Target: a linear thermal expansion coefficient at 300 K of 4.2 ×10⁻⁶/K within 0.9 ×10⁻⁶/K, among 10 crystals of space group P6_3mc. Each candidate is calculated in turn with PET-OMAD-S in UPET.

Values of bulk modulus for the candidates, taken from earlier calculations:

```
candidate  bulk modulus (GPa)
ZnS                        76
KSnBi                      20
CdS                        60
MgS                        56
KSnSb                      22
NaSnP                      30
KSnAs                      27
NaSnN                      56
SiC                       213
KSnP                       30
```

Earlier results for crystals of space group P6_3mc show that a higher bulk modulus mostly goes with a smaller linear thermal expansion coefficient at 300 K. This guides the choice among the candidates.

The search starts with SiC, whose linear thermal expansion coefficient at 300 K comes out as 2.3 ×10⁻⁶/K. Too low. Next is CdS, whose bulk modulus is lower at 60 GPa, giving 2.8 ×10⁻⁶/K. To bring the value up, MgS with a lower bulk modulus (56 GPa) is calculated next: 3.6 ×10⁻⁶/K. With the result inside the tolerance of the target, this crystal is the one sought. The search took three runs.